A value of the pressure is sought for which Al3B5As8 (Pm) has a lattice parameter b of 3.49 Å, within 0.01 Å. The lattice parameter b is calculated with rev-vdW-DF2 using Quantum ESPRESSO. Calculations are available only at the settings 0, 2, 4 and 6 GPa.

The first run, at 4 GPa, gives 3.45 Å. A value that is too low has been obtained up to this point. Given that pressure usually shortens the lattice parameters, the next run is made at 2 GPa. The result is 3.47 Å.

The last two runs, joined by a straight line, put the target at roughly 0.0 GPa. The run is made at 0 GPa, the nearest available setting, and gives 3.49 Å. The result agrees with the target, 3.49 Å, to within the tolerance. The search is therefore stopped.